Tuning the band gap of AlGa6InAs6P2 (Cm) by shear strain between [100] and [010]

At what shear strain between [100] and [010] is the band gap of AlGa6InAs6P2 (Cm) equal to 0.90 eV, within 0.01 eV? RPBE calculations in GPAW give the answer. Structures had been relaxed with LDA before these calculations. Calculations can be done at 0, +0.75, +1.5 and +2.25 % and at no other setting.

A run at +0.75 % yields 0.88 eV.

The result is too low, and a single run cannot tell which way to move. At +1.5 % it is 0.85 eV.

The last two results, joined by a straight line, hit the target at about +0.25 %. A run at 0 %, the nearest setting, gives 0.90 eV.

This is within the tolerance of the target, so the search ends.